**Matching a wanted shear modulus within a set of crystals that contain aluminium**

In this section, 13 crystals that contain aluminium were searched for one with a shear modulus of 76 GPa to within 3 GPa. The runs were made one after another with SevenNet-l3i5 in SevenNet. Earlier calculations had already given the formation energy for every candidate. These values are collected below.

```
candidate,formation energy (eV/atom)
Ta5Al2C3 (R-3m),-0.5946
Al4SbAs3 (Amm2),-0.3885
TiAlPtW (P4mm),-0.5566
AlSb3As4 (Pmm2),-0.0515
Ta3Al3N8 (P-6),-1.0841
Y6AlN7 (C2/m),-1.5233
AlGa6As4P3 (R3m),-0.3942
KAlRu2O6 (Imm2),-1.3646
Al3InSb2AsP (Cm),-0.2836
Hf3Al2W3C4 (P3m1),-0.3197
Al2Ga3AsP4 (R3m),-0.4918
AlGa4As4N (I-4m2),-0.2375
AlGaTeO6 (P-42_1m),-1.8003
```

For crystals that contain aluminium, earlier work had found that the shear modulus tended to be lower when the formation energy was higher. This served as a guide in choosing candidates.

1. A first calculation, for TiAlPtW, gave a shear modulus of 62 GPa.
2. Too low a value led to Ta5Al2C3, whose formation energy of -0.5946 eV/atom was lower. The calculation gave 77 GPa.

It was thus the crystal that had been looked for, with a result matching the target of 76 GPa.